Among 9 crystals that contain calcium, one with an elastic constant C44 of 20 GPa, within 1 GPa, is sought. Calculations use PET-MAD-S 1.6 in UPET, one candidate per run. Volume per atom for each candidate, from earlier calculations:

| candidate | structure | volume per atom (Å³) |
|---|---|---|
| CaZn3Cu2 | P6/mmm | 16.00 |
| CaLi | CsCl type | 31.62 |
| Ca3Ag3SbP2 | P-6 | 21.54 |
| BaCaGa4P4 | P-3m1 | 22.29 |
| Ca4SnBi | P4mm | 33.23 |
| Ca2Sb | I4/mmm | 31.33 |
| Ca3NF3 | Pm-3m | 15.71 |
| Ca2SbCl | P3m1 | 34.13 |
| Ca4ZnBi | P4mm | 32.10 |

The choice of candidate follows a trend seen in earlier results for crystals that contain calcium. There, a larger volume per atom mostly comes with a lower elastic constant C44.

Candidate 1: Ca2SbCl. Result: 2 GPa. The last value is too low. Moving to a smaller volume per atom, the next candidate is BaCaGa4P4, with 22.29 Å³. It gives 53 GPa. A straight line through the last two results places the target at a volume per atom of about 29.95 Å³. Of the remaining candidates, Ca2Sb is nearest, at 31.33 Å³, and gives 27 GPa. From a straight line through the two latest results, the target corresponds to a volume per atom of about 33.76 Å³. The next candidate is Ca4SnBi, at 33.23 Å³, with a result of 20 GPa. This is the crystal sought, and the search ends.